Among 11 crystals that contain antimony, I searched for one with a band gap within 0.060 eV of 0.976 eV, calculating the candidates one at a time with r2SCAN in GPAW. The crystal structures come from an earlier relaxation with PBE.

The mean atomic mass of each candidate is already known and is listed below.

```
candidate           mean atomic mass (u)
GaInSb2 (P3m1)                       107
Na4Ag2SbAs (Amm2)                     63
SrLaZnSbO6 (F-43m)                    51
Ga4Sb3P (P-43m)                       84
InSb (P4/mmm)                        118
In2SbAs (R3m)                        107
Al5Sb2As2P (C2)                       56
Al4SbAsP2 (Cm)                        46
BSb (wurtzite)                        66
AlGaBSb3 (C222_1)                     79
Cu6SnSb (Pmm2)                        78
```

For crystals that contain antimony, earlier results indicate that a higher mean atomic mass mostly goes with a smaller value of band gap, and I chose the candidates with this in mind. I started with AlGaBSb3, which gives 0.755 eV. The result lies below the target, so the next candidate was Cu6SnSb, with a lower mean atomic mass of 78 u. Its result is 0.000 eV. The rule of thumb failed for Cu6SnSb, whose result moved away from the target. The mean atomic mass is not the only factor, so I went on with the search. Since the result is too low, the next candidate has a lower mean atomic mass. I chose Al4SbAsP2 (46 u), which gives 1.102 eV. A straight line through the last two results puts the target at a mean atomic mass of about 50 u. Of the remaining candidates, SrLaZnSbO6 comes closest (51 u), and it gives 2.715 eV. Against the rule of thumb, SrLaZnSbO6 took the result further from the target. The mean atomic mass alone does not decide the outcome, and the search goes on. Since the result is too high, the next candidate has a higher mean atomic mass. I chose BSb (66 u), which gives 0.984 eV. This crystal is the one I was looking for.